I need the biaxial strain in the (100) plane at which Zr2Nb3C2N3 (I4mm) has a strain normal to the plane of 2.60 %, with a tolerance of 0.20 %. To find it I ran PET-MAD-S 1.6 calculations in UPET at several settings. Runs are available only at -3, -1.5, +1.5 and +3 %.

At +3 % the result is -2.21 %.

It is known that a crystal that is stretched in a plane usually gets thinner across it. The value I have is too low, so I stepped to -1.5 % on the appropriate side and obtained 1.25 %.

A straight line through the last two runs reaches the target at about -3.3 %. The nearest available setting is -3 %, which gives 2.49 %.

This value is acceptable, and I stopped the search.